## Selecting from crystals that contain magnesium by elastic constant C12

The search covers 10 crystals that contain magnesium, and ends when a candidate with an elastic constant C12 of 35 GPa, within 3 GPa, is found. Each PBEsol+D3(BJ) calculation is done in SIESTA.

The volume per atom of each candidate, known from earlier calculations, is listed below.

```
candidate           volume per atom (Å³)
MgHg3Se2S2 (R3m)                    26.0
MgS (rock salt)                     17.0
MgGeN2 (R3m)                        12.0
MgSe (rock salt)                    19.9
Mg4CdTeS4 (R3m)                     24.5
MgO (zinc blende)                   12.0
MgO (rock salt)                      9.3
Mg4CdSe3S2 (I-4m2)                  24.9
MgZnSe2 (P6_3mc)                    24.1
MgCdTe2 (P-4m2)                     33.1
```

In earlier results for crystals that contain magnesium, those with a larger volume per atom have mostly had a lower elastic constant C12. This trend, which holds for crystals that contain magnesium, is used to guide the choice. Starting with MgSe, the result is 30 GPa. Too low, so MgGeN2 is chosen next for its smaller volume per atom of 12.0 Å³. Its result is 95 GPa. A linear estimate from the last two results points to a volume per atom of roughly 19.3 Å³. The closest remaining candidate is MgS, at 17.0 Å³, which gives 34 GPa. With this result the crystal sought has been found, and the search ends.